Among 11 crystals that contain indium, we look for one with a mean nearest-neighbour distance of 1.390 Å, to within 0.040 Å. Each candidate is calculated in turn, with r2SCAN in the unnamed code.

The mean atomic mass is already known for every candidate, as listed below.

```
candidate           mean atomic mass (u)
In5AsP4 (Imm2)                        77
AlInC3N6 (R3c)                        24
In6Sb3As2P (P31m)                    103
CaIn2 (P6_3/mmc)                      90
InAgAuSb (P3m1)                      135
AlGa2InAsN3 (Cm)                      50
Ti3InN (Pm-3m)                        54
AlGaIn2Sb3As (Cm)                     96
In5Sb2P3 (R3m)                        91
AlGa3In2As6 (P31m)                    76
In2AuSn2 (C222)                      133
```

Earlier results for crystals that contain indium show that those with a higher mean atomic mass mostly have a larger mean nearest-neighbour distance. We use this to guide the choice.

The first candidate is AlGaIn2Sb3As, and its mean nearest-neighbour distance comes out as 2.608 Å.

Since the result is above the target, we pick AlInC3N6, with a lower mean atomic mass of 24 u. Result: 1.379 Å.

That is within the tolerance, so the search is over.